### Screening crystals of space group Cm by band gap

Goal: among 15 crystals of space group Cm, find one whose band gap is 3.04 eV within 0.10 eV. Method: PBE+D3 calculations in CP2K 2026.2, one candidate after another. Before these calculations, the structures had been relaxed with PBEsol, which is a different method. The table below lists the mean atomic mass of each candidate, which is already known.

```
candidate    mean atomic mass (u)
GaIn3As2P2                  78.25
Zn2Cd2TeSe3                 90.01
ZnCd2Te3                   112.17
MgZn3CdO5                   41.28
Al3As2P                     43.63
Cu5Ag4Sn2Sb                 92.37
AlGaO3                      28.94
AlGaS3                      38.58
GaAlN2                      31.18
AlGaSe3                     66.72
ZnCd2TeSe2                  95.96
Li2Ga2Se3S                  52.79
K3Na3Cu6As4                 54.20
MgZnO2                      30.42
Mg4Zn3O7                    28.95
```

The choice is guided by earlier results for crystals of space group Cm. In these, the crystals with a higher mean atomic mass mostly have a smaller band gap.

The first calculation is for ZnCd2TeSe2 and gives 0.65 eV. The value is short of the target, so a crystal with a lower mean atomic mass comes next. For GaAlN2, with 31.18 u, the result is 2.99 eV. The result lies within the tolerance around the target, which makes this crystal the answer to the search.